Goal for LiCo2S2O2 (Cm): find the biaxial strain in the (001) plane that gives a density of 4.43 g/cm³, to within 0.01 g/cm³. Runs are done in VASP at the PBEsol level. The available settings are 0, +0.8, +1.6 and +2.4 %, and no others can be run.

Beginning with 0 %, the value comes out at 4.49 g/cm³. Current value too high. As stretching a crystal usually lowers its density, +1.6 % is the setting to try now. It gives 4.43 g/cm³. Target reached, and the search ends after two runs.